Among 13 crystals that contain magnesium, I wanted one with a formation energy of -0.8429 eV/atom, to within 0.0700 eV/atom. The formation energy was calculated with PBEsol in GPAW for one candidate at a time. From earlier calculations I have the mean nearest-neighbour distance for every candidate:

| candidate | structure | mean nearest-neighbour distance (Å) |
|---|---|---|
| MgTiBi2S6 | R3 | 2.50 |
| MgSnAs2 | I-42d | 2.61 |
| MgInGe | half-Heusler | 2.85 |
| MgPbTeSe | P3m1 | 2.76 |
| KMgF3 | cubic perovskite | 2.16 |
| Mg2ZnSnO4 | Cmmm | 2.18 |
| MgZn7 | P-6m2 | 2.72 |
| MgCd3Te2Se2 | P3m1 | 2.68 |
| MgZnSeS | I2_12_12_1 | 2.40 |
| LaMgNO | P4/mmm | 2.33 |
| MgTiSb2S6 | R3 | 2.48 |
| Mg2AlGaAu4 | P-3m1 | 2.70 |
| MgCd2Te2Se | P3m1 | 2.71 |

For crystals that contain magnesium, earlier results point to a pattern: a larger mean nearest-neighbour distance usually comes with a higher formation energy. That is what I went by here.

I started with MgCd3Te2Se2, which gives -0.5837 eV/atom. Too high. I moved to MgSnAs2, whose mean nearest-neighbour distance is smaller at 2.61 Å, and got -0.2717 eV/atom. MgSnAs2 broke the rule of thumb, moving away from the target, so mean nearest-neighbour distance is only a rough guide. The search continued. To bring the value down I chose MgTiSb2S6, with a smaller mean nearest-neighbour distance (2.48 Å). It gives -0.8029 eV/atom. This crystal is the match, and the search is finished after three runs.